To identify which of 10 cerium-doped crystals had a change in volume per atom of 4.038 % within 0.200 %, the candidates were calculated individually with r2SCAN in the unnamed code. The following table records the distance to the site's neighbours of the candidates, taken from calculations made earlier.

```
candidate  crystal structure                      defect  mean distance to neighbours (Å)
W                        bcc  Ce-doped, cell of 32 atoms                             2.78
CaF2                fluorite  Ce-doped, cell of 24 atoms                             2.48
BaTiO3                  Amm2  Ce-doped, cell of 30 atoms                             2.74
Al2O3                   Pbcn  Ce-doped, cell of 40 atoms                             2.29
Ta2O5                   C2/c  Ce-doped, cell of 42 atoms                             2.23
HfN                rock salt  Ce-doped, cell of 32 atoms                             2.39
TiN                rock salt  Ce-doped, cell of 32 atoms                             2.27
MoN                 P6_3/mmc  Ce-doped, cell of 32 atoms                             2.36
Nb                       bcc  Ce-doped, cell of 32 atoms                             2.90
Mo                       bcc  Ce-doped, cell of 32 atoms                             2.76
```

For cerium-doped crystals, previous results indicated that the distance to the site's neighbours and the change in volume per atom mostly moved in opposite directions, those with a larger distance to the site's neighbours having a smaller change in volume per atom. This informed the selection.

1. Starting with Ce-doped Nb, the calculation gave 0.741 %.
2. The value lay below the target, so the search moved to a smaller distance to the site's neighbours. For Ce-doped CaF2, with 2.48 Å, the calculation gave 4.082 %.

With this result the search was complete, as the crystal met the target.